### Target density for GePb5O8 (P-1): a scan over biaxial strain in the (001) plane

The aim is to find the biaxial strain in the (001) plane at which the density of GePb5O8 (P-1) reaches 9.210 g/cm³, within 0.020 g/cm³. Calculations with r2SCAN+rVV10 in VASP answer this. Calculations could be carried out at -2, -1, 0, +1 and +2 % and at no other settings.

Run one is at +1 %, with a result of 9.130 g/cm³. The value obtained so far is too low. Since stretching a crystal usually lowers its density, the search moves to -1 %. This run gives 9.307 g/cm³. Fitting a straight line to the last two runs points to about +0.1 %. We take 0 % as the nearest option. The result is 9.212 g/cm³. The tolerance is met, and the search stops after three runs.

Each run mentioned so far appears in the table below. Rows follow the order in which the runs were made.

| strain (%) | density (g/cm³) |
|---|---|
| 1 | 9.130 |
| -1 | 9.307 |
| 0 | 9.212 |